The question addressed here is which biaxial strain in its plane brings the ionisation energy of WMoTe4 (single layer) to 4.701 eV, to within 0.010 eV, and it is answered by a series of PBE calculations with GPAW. Only the settings -2.4, -1.2, 0, +1.2 and +2.4 % are admissible in the runs, which means that the search proceeds over these values alone.

The search opens with a run at 0 %, which gives 4.795 eV.

Since the value is too high and a single point cannot indicate which way to proceed, a second run at +1.2 % follows. It gives 4.852 eV.

The linear estimate from the last two runs places the target at roughly −2.0 %, so the next run is made at −2.4 %, the nearest setting available. It gives 4.699 eV.

At −2.4 % the result of 4.699 eV satisfies the target of 4.701 eV, and no further runs are needed. In total, three runs were made.

The complete sequence of runs, from the first to the last, is given in the following table.

```
strain (%)  ionisation energy (eV)
0                            4.795
1.2                          4.852
−2.4                         4.699
```